Crystals of space group C2: locating a crystal by its band gap

Calculations with HSE03 in VASP, done one candidate at a time, were used to find which of 11 crystals of space group C2 has a band gap of 4.92 eV, within 0.10 eV. Geometries come from an earlier relaxation with PBEsol. Mean atomic mass is available for all candidates beforehand:

| candidate | mean atomic mass (u) |
|---|---|
| Hf3GeO8 | 61.3 |
| SiGeO4 | 27.5 |
| Si2GeO6 | 25.0 |
| GeSnO4 | 42.6 |
| Si4GeSnO12 | 27.5 |
| ZrTiO4 | 33.8 |
| ZrHfO4 | 55.6 |
| Te2Se | 111.4 |
| YScSi2O7 | 27.5 |
| Rb2NaTi2AgO6 | 41.1 |
| Si3GeO8 | 23.7 |

In crystals of space group C2, the mean atomic mass and band gap have mostly moved in opposite directions in earlier results: a higher mean atomic mass, a smaller band gap. That is used to pick the next candidate.

1. First candidate: SiGeO4, with a band gap of 5.73 eV.
2. Since the value is too high, a higher mean atomic mass is needed. Rb2NaTi2AgO6, with 41.1 u, gives 3.78 eV.
3. From a straight-line estimate the target should lie at a mean atomic mass of about 33.1 u. Next is ZrTiO4 (33.8 u), giving 4.91 eV.

That is close enough to 4.92 eV to be within the tolerance, so this crystal is the one sought.